The question is at which biaxial strain in its plane the mean nearest-neighbour distance of MoS2 (single layer) reaches 2.432 Å, within 0.001 Å. This is answered by calculations with PBE in Quantum ESPRESSO. Only a fixed set of settings can be used for the runs, namely 0, +1.2, +2.4 and +3.6 %.

The first run, at 0 %, gives 2.413 Å. The value so far is too low. Since stretching a crystal usually moves its atoms apart, the next run uses +2.4 %, which gives 2.432 Å. With this, the tolerance is satisfied and the search was stopped.